For YS (rock salt), the pressure is varied until the mean nearest-neighbour distance comes within 0.003 Å of 2.700 Å, with each setting calculated in UPET 0.3.1 at the PET-OMAD-S level. No setting other than 0, 1.5, 3, 4.5 and 6 GPa can be used in a run.

The initial setting is 0 GPa, for which the calculation gives 2.729 Å. The next setting is 1.5 GPa, since the value so far is too high and pressure usually brings the atoms closer together. The run with 1.5 GPa returns 2.715 Å. From a linear estimate based on the last two results, the target is expected near 3.1 GPa. The closest setting that can be used is 3 GPa, where 2.702 Å is obtained. The target is thereby met within the tolerance, so no further runs are made.